Target: a density of states near the Fermi level of 0.14 states/eV per atom, within 0.03 states/eV per atom, among 13 crystals that contain lanthanum. Each candidate is calculated in turn with PBE in Quantum ESPRESSO 7.5. The volume per atom of each candidate is known from earlier calculations:

| candidate | volume per atom (Å³) |
|---|---|
| LaRh2As2 (P4/nmm) | 18.95 |
| LaY4P5 (R-3m) | 23.70 |
| LaGa2 (P6/mmm) | 24.17 |
| LaBi (CsCl type) | 33.31 |
| La3InSi (Pm-3m) | 37.03 |
| LaCo2B2 (I4/mmm) | 13.29 |
| LaAl4 (I4/mmm) | 21.30 |
| LaB6 (Pm-3m) | 10.23 |
| LaCrSO2 (P4/mmm) | 14.74 |
| LaFeAsO (P4/nmm) | 17.47 |
| LaNiAg (P-6m2) | 22.56 |
| LaNi2P2 (I4/mmm) | 15.56 |
| LaYNi2Se6 (P4/mmm) | 21.55 |

In crystals that contain lanthanum, earlier results link a larger volume per atom mostly to a higher density of states near the Fermi level. This trend guides which candidate comes next.

The search begins with LaGa2, at 0.54 states/eV per atom. Since the value exceeds the target, LaCo2B2 follows, with a smaller volume per atom (13.29 Å³) and a result of 0.44 states/eV per atom. The result is too high. Next is LaB6, whose volume per atom is smaller (10.23 Å³), giving 0.14 states/eV per atom. With the target of 0.14 states/eV per atom met within tolerance, this crystal ends the search. In total, three runs were made.